At which strain along [100] under uniaxial stress does the mean nearest-neighbour distance of RuTe2 (Pnnm) reach 2.6423 Å, within 0.0006 Å? This section answers the question with PET-MAD-S 1.6 calculations in UPET. You may choose only among 0, +1.2, +2.4 and +3.6 %, since no other settings can be run.

A first calculation at 0 % yields 2.6341 Å. We know that stretching a crystal usually moves its atoms apart. With the current value too low, this points to +1.2 % as the next setting, which gives 2.6383 Å.

The last two runs define a straight line, which crosses the target at about +2.3 %. At +2.4 %, the nearest available setting, the result is 2.6426 Å. That is close enough to 2.6423 Å, and no further runs are needed.

All runs described so far are summarised below, in the order in which they were performed.

| strain (%) | mean nearest-neighbour distance (Å) |
|---|---|
| 0 | 2.6341 |
| 1.2 | 2.6383 |
| 2.4 | 2.6426 |